Using PBE+D3(BJ) in the unnamed plane-wave code, we search for the share of Zr replaced by Hf at which ZrPI (P3m1) has a mean nearest-neighbour distance of 2.6781 Å, to within 0.0003 Å. Calculations are available only at 0, 25, 50, 75 and 100 %.

We begin at 75 %, which gives 2.6789 Å. With the value too high and only one point available, the direction is unclear. A second run at 25 % gives 2.6834 Å. The change went the wrong way. Reversing to 100 % gives 2.6782 Å. With this, the search for 2.6781 Å is complete after three runs.

In order of execution, the runs are as follows.

```
share replaced (%)  mean nearest-neighbour distance (Å)
75                                               2.6789
25                                               2.6834
100                                              2.6782
```